The target is a band gap of 0.181 eV for NiIBr (R3m), with a tolerance of 0.010 eV. Runs with rev-vdW-DF2 in VASP are made at different values of the biaxial strain in the (0001) plane until it is met. Runs can be carried out at 0, +1.5, +3 and +4.5 %, and at no other setting.

The search begins at +3 %, which yields 0.389 eV.

The target lies below this value. A second run at +1.5 % is needed to see which way the value moves. It returns 0.292 eV.

The last two runs define a straight line that meets the target at roughly -0.2 %. The setting 0 % lies closest to this. It gives 0.186 eV.

With this value the target is reached within the tolerance. The search is complete.